Calculations with PBE+D4, run in CP2K 2026.2, are used to locate the pressure at which the density of Al3Ga4InSb8 (R3m) comes to 5.390 g/cm³, with a tolerance of 0.020 g/cm³. Calculations are available at 0, 1, 2 and 4 GPa and at no other settings.

The first run, at 0 GPa, gives 5.054 g/cm³. The value so far is too low. Since pressure raises the density, the next setting is 2 GPa, which gives 5.239 g/cm³. Drawing a straight line through the two latest points, one expects the target at roughly 3.6 GPa. At 4 GPa, the nearest setting available, the calculation gives 5.403 g/cm³. The target of 5.390 g/cm³ is thereby met within the tolerance, after three runs in all.